Out of 9 crystals of space group Pmm2, we look for a crystal whose maximum zone-centre phonon frequency without LO shift comes to 611.4 cm⁻¹, allowing 20.0 cm⁻¹. Its maximum zone-centre phonon frequency without LO shift is computed candidate by candidate with SevenNet-l3i5 in SevenNet. Earlier calculations give the mean nearest-neighbour distance of each candidate, and these values are listed in the table below.

```
candidate  mean nearest-neighbour distance (Å)
Zr2TeN                                  2.5438
SrCaZr2O6                               2.1495
Cu3Pd3Sn2                               2.6972
Au3Pd3Sn2                               2.8346
Ag3Pd3Sn2                               2.8311
NaZr2BiO6                               2.1252
SiGe7                                   2.4522
Nb4AsP3                                 2.5664
Al2SnPbO6                               1.9570
```

Among crystals of space group Pmm2, a larger mean nearest-neighbour distance has mostly gone together with a lower maximum zone-centre phonon frequency without LO shift in earlier results, and the search uses this to decide which candidate to try.

We start with Ag3Pd3Sn2, for which the calculation gives 164.8 cm⁻¹. Being below the target, the result points toward a smaller mean nearest-neighbour distance, so we calculate SrCaZr2O6 (2.1495 Å) and find 727.9 cm⁻¹. That result is too high, so a crystal with a larger mean nearest-neighbour distance comes next: SiGe7, whose mean nearest-neighbour distance is 2.4522 Å. It gives 336.9 cm⁻¹. At this point the search comes to an end without finding the crystal it was after. Both the guiding rule and the earlier results indicate a mean nearest-neighbour distance between 2.1495 Å and 2.4522 Å, but among the candidates not yet tried there is none whose mean nearest-neighbour distance lies between these bounds. The closest of the computed values was that of SrCaZr2O6, namely 727.9 cm⁻¹.